Using PBEsol in the unnamed code, we calculate the pressure of SiC (zinc blende) at several values of the biaxial strain in the plane normal to [001] until it reaches 5.8 GPa, within 0.6 GPa. Calculations are available only at -2.5, -2, -1.5 and +3 %, so the answer has to be chosen from among these settings.

The first run, at −1.5 %, gives 4.5 GPa. We know that stretching a crystal lowers the pressure in it. With the value so far too low, this tells us to continue with −2 %, and that run yields 6.2 GPa. The result agrees with 5.8 GPa to within the tolerance, and no further runs are needed.